Which of 16 sheets that contain bismuth had an ionisation energy of 4.84 eV, within 0.09 eV? To find out, we calculated the ionisation energy of one candidate at a time, using HSE06 in VASP 6.6.1. We did not relax the structures in this step. They had already been relaxed with PBE+D3(BJ).

Earlier calculations had given us the band gap for each candidate. The table below lists them.

| candidate | form | band gap (eV) |
|---|---|---|
| BiSb3Te4Se2 | single layer | 1.1 |
| MnBi2Te4 | 2 layers | 1.0 |
| Bi2Se3 | 2 layers | 0.9 |
| Bi2Se2S | single layer | 1.6 |
| Bi3SbTe3Se3 | 2 layers | 0.7 |
| Bi2Te3 | turned 180°, Te over Bi | 1.0 |
| MnBi2Te2Se2 | 2 layers | 1.4 |
| BiSb3Te2Se4 | 2 layers | 0.8 |
| Bi2Sb2Te3Se3 | single layer | 1.1 |
| BiSb3Te5Se | single layer | 1.0 |
| Al2Cu2Bi2S3Cl8 | single layer | 2.3 |
| BiI3 | single layer | 3.3 |
| BiSbI6 | 2 layers | 2.8 |
| Bi2TeSe2 | 2 layers | 0.9 |
| Bi2PICl2 | 2 layers | 1.6 |
| BiSb3Te6 | 3 layers | 0.5 |

From earlier results we knew that, for sheets that contain bismuth, the ionisation energy mostly rose with the band gap. So when we needed a higher ionisation energy, we looked at candidates with a larger band gap.

The search started with MnBi2Te2Se2. The calculation gave 5.66 eV.

The last value was too high, so we looked for a smaller band gap. With 0.5 eV, BiSb3Te6 fit, and it gave 4.77 eV.

This was the crystal we had been looking for, so the search stopped here.